Which biaxial strain in the (0001) plane brings the volume per atom of Zn5Hg3S8 (P3m1) to 22.91 Å³, give or take 0.05 Å³? The answer comes from MACE-MPA-0 calculations in MACE. Results are available for 0, +1, +2 and +3 %, and nowhere in between.

The search opens with a run at 0 %, which gives 22.61 Å³. The value so far is too low. Since stretching a crystal usually gives it more volume, the next run uses +2 %, which gives 23.23 Å³.

Drawing a straight line through the last two results puts the target near +1.0 %. The closest setting on offer, +1 %, gives 22.92 Å³. Since this lies within the tolerance of the target, no further runs are needed.